Using SCAN in GPAW 26.7.0, we calculate the maximum gap near the Fermi level of 11 point defects in crystals that contain gallium in sequence until one reaches 1.714 eV within 0.080 eV. For each candidate, the distance to the site's neighbours is known from earlier calculations and is listed below.

| candidate | crystal structure | defect | mean distance to neighbours (Å) |
|---|---|---|---|
| Zn2Al3GaO8 | R-3m | Cu-doped, cell of 28 atoms | 1.96 |
| GaIn3P4 | Amm2 | 25% Se | 2.65 |
| Sc2Al3GaN6 | Amm2 | 16.7% C | 2.14 |
| Ga2In5P7 | Imm2 | Pb-doped, cell of 28 atoms | 2.70 |
| AlGa2N3 | I-4m2 | Sn-doped, cell of 30 atoms | 2.10 |
| Al2GaN3 | P3m1 | Hg-doped, cell of 24 atoms | 2.19 |
| GaInN2 | Pmn2_1 | 25% S | 2.44 |
| GaP | I-4m2 | 25% Sn, +2.4% biaxial strain in the (001) plane | 2.60 |
| Ga2AsP | R3m | 12.5% Si | 2.35 |
| GaN | rock salt | 6.25% Co | 2.06 |
| Ga3AlN4 | P-43m | 16.7% Sn | 2.08 |

Among point defects in crystals that contain gallium, previous calculations indicate that those with a larger distance to the site's neighbours tend to have a smaller maximum gap near the Fermi level. The search uses this trend.

First, GaInN2 with 25% S is calculated, yielding 0.253 eV. To raise the result, the search moves to a smaller distance to the site's neighbours with Cu-doped Zn2Al3GaO8 (1.96 Å), which gives 2.701 eV. Drawing a straight line through the last two results suggests a distance to the site's neighbours near 2.15 Å. The nearest remaining candidate is Sc2Al3GaN6 with 16.7% C (2.14 Å), giving 1.820 eV. A straight line through the last two results puts the target at a distance to the site's neighbours of about 2.16 Å. Of the remaining candidates, Hg-doped Al2GaN3 comes nearest (2.19 Å) and gives 1.726 eV. This crystal meets the target of 1.714 eV within the tolerance, so the search stops here.